Calculations with MACE-MPA-0 in MACE were used to determine the biaxial strain in the (010) plane at which LaBN2 (P-1) attains a strain normal to the plane of 1.303 %, within 0.300 %. Within this study, runs can be made at -3, -1.5, +1.5 and +3 % and at no other setting.

A first calculation at -3 % results in 2.677 %.

At this stage the result was too high. It is known that a crystal that is stretched in a plane usually gets thinner across it, so -1.5 % was chosen next, giving 1.259 %.

With 1.259 % at -1.5 %, the search ends after two runs.

Between the runs, interpolation places 1.303 % at about -1.55 %.